At which biaxial strain in the (001) plane does the density of Sc4AlN5 (Immm) reach 4.19 g/cm³, within 0.01 g/cm³? This is answered here by calculations with WC in SIESTA 5.4.2. The data set covers the settings 0, +1.5, +3 and +4.5 % and no others.

We begin at 0 %, where the calculation gives 4.29 g/cm³.

The value so far is too high. Since stretching a crystal usually lowers its density, the next setting to try is +3 %, which gives 4.09 g/cm³.

A straight line through the last two runs reaches the target at about +1.5 %. The nearest available setting is +1.5 %, which gives 4.19 g/cm³.

This meets the target within the tolerance, and the search stops after three runs.